We want to find, among 10 crystals of three elements, one with a maximum zone-centre phonon frequency without LO shift of 357.60 cm⁻¹, give or take 20.00 cm⁻¹. I calculate the maximum zone-centre phonon frequency without LO shift with PBE in the unnamed code for one candidate after the other.

From earlier calculations, the bulk modulus of each candidate is already known. Here they are:

```
candidate                  bulk modulus (GPa)
HfGeN2 (R-3m)                             159
BaTiO3 (cubic perovskite)                 163
PdPtSi (P-62m)                            196
Ca2BrCl3 (P-6m2)                           24
Mg5ZnSe6 (R3)                              46
YHF (half-Heusler)                         89
ScGa2N3 (P6_3mc)                          154
Al2In3P5 (R3m)                             68
ScInO3 (R3c)                              161
BaZn4Si3 (P4/mmm)                          65
```

For crystals of three elements, earlier results suggest that the bulk modulus and the maximum zone-centre phonon frequency without LO shift mostly rise together: a higher bulk modulus tends to mean a higher maximum zone-centre phonon frequency without LO shift. I chose the candidates with this in mind.

I started with Al2In3P5, which gave 439.19 cm⁻¹.

The result lies above the target. The next candidate was Mg5ZnSe6, with a lower bulk modulus of 46 GPa, and it gave 290.56 cm⁻¹.

The linear estimate from the last two results is a bulk modulus of about 56 GPa. The remaining candidate nearest to that is BaZn4Si3, at 65 GPa, and it gave 342.61 cm⁻¹.

Since that is close enough to 357.60 cm⁻¹, this crystal is the one the search was meant to find, and the search ends after three runs.